For NaYSe2 (R-3m), we look for the biaxial strain in the (0001) plane that gives a minimum direct gap of 2.506 eV within 0.010 eV. The minimum direct gap is calculated with PBE, using FLEUR MaX-R8.1. The crystal structures were relaxed beforehand with a different method, PBEsol. Runs can be done at -2.4, -1.6, -0.8 and 0 %, and at no other setting.

At 0 %, the first run gives 2.749 eV.

The result of the first run, made at the edge of the range of settings, was above the target. This leaves settings on one side only. Of these, -1.6 % is run next, with the result 2.594 eV.

A straight line through the last two runs reaches the target at about -2.51 %. The nearest available setting is -2.4 %, and it gives 2.511 eV.

The value is close enough to the target of 2.506 eV, so no further run is needed.